The question addressed here is at which biaxial strain in the (0001) plane the mean nearest-neighbour distance of Ti3P2S3 (P-62m) reaches 2.431 Å, within 0.002 Å, and it is answered by PBE calculations in VASP 6.6.1. Calculations are available only at -1.5, -1, -0.5 and 0 %, so the answer can be given only in terms of these settings.

Starting at -1.5 %, the first run returns 2.419 Å. The value obtained so far is too low, and since stretching a crystal usually moves its atoms apart, the next run was placed at -1 %, which gave 2.428 Å. Since the step moved towards the target but did not reach it, the next run goes further in the same direction, to -0.5 %, and returns 2.437 Å. At this point the search stops without success. The results for -1 % and -0.5 % enclose the target of 2.431 Å, yet these neighbouring settings both miss the tolerance. Of the two, -1 % comes closest with 2.428 Å, and a linear estimate between them puts the target at approximately -0.83 %.